The biaxial strain in the (001) plane at which GaPN2O (Cm) attains a chosen density

Here the question is at which biaxial strain in the (001) plane the density of GaPN2O (Cm) comes to 4.008 g/cm³ (within 0.020 g/cm³). Calculations with SevenNet-0 in SevenNet 0.13.0 provide the answer. Runs are available at -3, -1.5, 0, +1.5 and +3 % and at no other settings.

Beginning at 0 %, we find 3.914 g/cm³. The value so far is too low. Since stretching a crystal usually lowers its density, the next run moved to -1.5 %, which gave 4.010 g/cm³. This is within the tolerance of the target value, so the search ends here after two runs.